Which biaxial strain in the (0001) plane gives WMoTeS3 (P3m1) the in-plane stress we want

I ran PBE+D3(BJ) in VASP 6.6.1 to find the biaxial strain in the (0001) plane at which WMoTeS3 (P3m1) reaches an in-plane stress of -9.099 GPa. The tolerance was 0.800 GPa. Any run would have to use one of -3, -1.5, +1.5 and +3 %.

The first run, at +1.5 %, gives 3.464 GPa.

Right now the value is too high. Since more stretching needs more tensile stress, I moved to -3 %. The value there is -8.757 GPa. That result meets the target within the tolerance. No further runs are needed.